**Setting the lattice parameter c of W3MoO12 (P4mm): a search over pressure**

The question is which pressure brings the lattice parameter c of W3MoO12 (P4mm) to 3.934 Å, within 0.006 Å. Calculations with PBEsol in VASP answer it. The available settings are limited to 0, 4, 8, 12 and 16 GPa.

Starting at 12 GPa, the calculation gives 3.830 Å. The value is too low. Since pressure usually shortens the lattice parameters, the next setting is 4 GPa, which gives 3.889 Å. By a linear estimate the target lies at about -2.1 GPa. The next run is at the nearest available setting, 0 GPa: 3.937 Å. This is within tolerance. The search ends.